### Screening crystals that contain indium by formation energy

Among 15 crystals that contain indium, one with a formation energy of -2.12 eV/atom is sought, within 0.08 eV/atom. The formation energy comes from SevenNet-l3i5 runs in SevenNet, one candidate after the other. Earlier calculations give the mean nearest-neighbour distance of each candidate:

| candidate | structure | mean nearest-neighbour distance (Å) |
|---|---|---|
| In4AsP3 | P3m1 | 2.5964 |
| AlGa3In2N6 | P3m1 | 1.9813 |
| YSc2In2N5 | Imm2 | 2.3050 |
| In2SnTe | I-42d | 2.8897 |
| CuInS2 | P6_3/mmc | 2.2693 |
| Ba2NbInO6 | P4/mmm | 2.2152 |
| AlGaIn3As5 | Cm | 2.5455 |
| InAuTeSe | P3m1 | 2.6808 |
| In3CuAu2 | P-3m1 | 2.7439 |
| Al3InN4 | C2/m | 2.0383 |
| HfIn2Cu2SnO8 | Imm2 | 2.0591 |
| LiIn2Ru | Heusler | 2.8294 |
| AlInO3 | I4/mcm | 1.9533 |
| In5AsP4 | Imm2 | 2.5888 |
| In5AsN4 | Imm2 | 2.2375 |

Earlier results for crystals that contain indium suggest that a larger mean nearest-neighbour distance usually comes with a higher formation energy. The search uses this.

Starting with AlGaIn3As5 gives -0.31 eV/atom.

That is too high, so the next candidate has a smaller mean nearest-neighbour distance: AlInO3, at 1.9533 Å. It gives -2.10 eV/atom.

A match. Search finished after two runs.